The study seeks the biaxial strain in the (110) plane at which Mg2Si (antifluorite) has a volume per atom of 21.209 Å³, within 0.030 Å³. We run PET-OMAD-S in UPET to find it. Runs are available at -1, -0.5, 0, +0.5 and +1 % and at no other setting.

We start at 0 % and obtain 21.059 Å³. It is known that stretching a crystal usually gives it more volume. As the present result is too low, the search continues with +1 % and finds 21.383 Å³. The linear estimate from the last two runs points to about +0.46 %, so we run at +0.5 %, the closest available setting. It yields 21.221 Å³. That meets the target of 21.209 Å³ within the tolerance, and the search stops after three runs.